For Ga3Sb2As (P3m1), I searched for the strain along [1-100] under uniaxial stress that brings the density to 5.362 g/cm³ ± 0.005 g/cm³. All runs used PET-MAD-S 1.6 in UPET. I can only run calculations at the following settings: 0, +1.2, +2.4 and +3.6 %.

I started at +1.2 % and obtained 5.401 g/cm³. The last value was too high. Because stretching a crystal usually lowers its density, I chose +3.6 % for the next run, and it gave 5.329 g/cm³.

From a straight line through the last two runs I expected the target near +2.5 %. The run at +2.4 %, the nearest setting, gave 5.365 g/cm³. The result lies within the tolerance of the target, so no further runs are needed.